## The transverse strain of Er (fcc) as a function of strain along [001] under uniaxial stress, and where it meets the target

At what strain along [001] under uniaxial stress does the transverse strain of Er (fcc) come to -0.564 %, within 0.070 %? Calculations with PBEsol in VASP 6.6.1 will settle this. It is worth stating the constraint explicitly: the only settings available for runs are -1.6, -0.8, +0.8 and +1.6 %.

A first run at -1.6 % yields 0.707 %. The value so far is too high. Since a crystal that is stretched in one direction usually shrinks across it, the next setting should lie on the side this indicates, and so we take -0.8 %, which gives 0.299 %. A straight line through the last two runs reaches the target at about +0.89 %. The nearest available setting is +0.8 %, and it gives -0.303 %. A linear estimate from the last two runs puts the target at roughly +1.49 %. The nearest setting is +1.6 %, which gives -0.606 %. The result is close enough to the target of -0.564 %, and no further runs are needed.